**Search over biaxial strain in the (001) plane for a chosen density of Ti2V2CN (C2/m)**

GFN1-xTB calculations in tblite 0.8.0 are used to find the biaxial strain in the (001) plane at which Ti2V2CN (C2/m) has a density of 5.55 g/cm³, to within 0.01 g/cm³. Runs are limited to -0.5, 0, +0.5 and +1 %.

At 0 % the calculation gives 5.59 g/cm³.

The value so far is too high. Since stretching a crystal usually lowers its density, the next setting is +1 %, which gives 5.52 g/cm³.

The last two points put the target near +0.57 % on a straight line. Run at +0.5 %, the nearest available, gives 5.55 g/cm³.

This is within the tolerance, so the search ends.